This workflow searches 9 crystals of space group I4/mmm for a density of states near the Fermi level of 0.673 states/eV per atom, accepting results within 0.030 states/eV per atom. Each candidate is calculated in turn with rMS-RPBEl in VASP 6.6.1.

The candidates and their mean nearest-neighbour distance, as found in earlier calculations, are as follows.

| candidate | mean nearest-neighbour distance (Å) |
|---|---|
| NbSi2 | 2.6795 |
| Ag3Pt | 2.8475 |
| WSi2 | 2.6050 |
| Pt3W | 2.7392 |
| Pt3Mo | 2.7311 |
| PtRh3 | 2.7031 |
| TiSi2 | 2.6218 |
| Pt2Si | 2.4647 |
| MoSi2 | 2.5984 |

Earlier results for crystals of space group I4/mmm show that those with a larger mean nearest-neighbour distance mostly have a higher density of states near the Fermi level, and this guides the choice of the next candidate.

1. The search starts with NbSi2. Its density of states near the Fermi level comes out at 0.299 states/eV per atom.
2. The result lies below the target. We therefore move to a larger mean nearest-neighbour distance and try Pt3W (2.7392 Å), which gives 0.680 states/eV per atom.

That matches the target within the tolerance, and the search stops.